I want to find the share of Al replaced by Sc at which Al3GaIn2N6 (P31m) has a lattice parameter a of 5.82 Å, within 0.02 Å. For this, I run PBE calculations in Quantum ESPRESSO 7.5. The set of settings I can compute is fixed to 0, 33.3, 66.7 and 100 %, and no other setting can be checked.

The first run, at 66.7 %, gives 5.95 Å. The result exceeds the target. To see which way to move, I make a second run at 0 %, which gives 5.69 Å. A straight line through the last two runs reaches the target at about 33 %. The nearest available setting is 33.3 %, which gives 5.82 Å. With this the target is met, and I close the search after three runs.